### Biaxial strain in the (001) plane required for a target density in GaInAs2 (P-4m2)

This entry documents a search for the biaxial strain in the (001) plane at which GaInAs2 (P-4m2) attains a density of 5.523 g/cm³ (tolerance 0.008 g/cm³), using LDA in CP2K 2026.2. The search is restricted to the computed settings, namely -0.8, 0, +0.8 and +1.6 %.

The first run, at +0.8 %, gives 5.541 g/cm³. As stretching a crystal usually lowers its density, and the value obtained so far was too high, the search continued with +1.6 %. The result was 5.501 g/cm³. For this entry no available setting is accepted. The target, 5.523 g/cm³, falls between the results at +0.8 % and +1.6 %, two neighbouring settings, and neither is within the tolerance. The closest value, 5.541 g/cm³, comes from +0.8 %. On a straight line between the two results the target corresponds to about +1.16 %.